# The mean nearest-neighbour distance of VReMo2S8 (Pmm2) as a function of biaxial strain in the (010) plane

For VReMo2S8 (Pmm2), the task is to locate the biaxial strain in the (010) plane that gives a mean nearest-neighbour distance of 2.3587 Å, with a tolerance of 0.0010 Å. The runs are done with r2SCAN+D3(BJ) in VASP. It is worth keeping in mind that the runs are limited to a fixed set of settings, namely -2.4, -1.2, 0, +1.2 and +2.4 %.

The search begins at 0 %, where the value is 2.3658 Å. As stretching a crystal usually moves its atoms apart, and the present value is too high, the search moves towards -2.4 %. With this setting we obtain 2.3538 Å.

The linear estimate from the last two runs is about -1.4 %. The nearest available setting is -1.2 %, and there the value is 2.3591 Å. With this value inside the tolerance, the search is complete after three runs.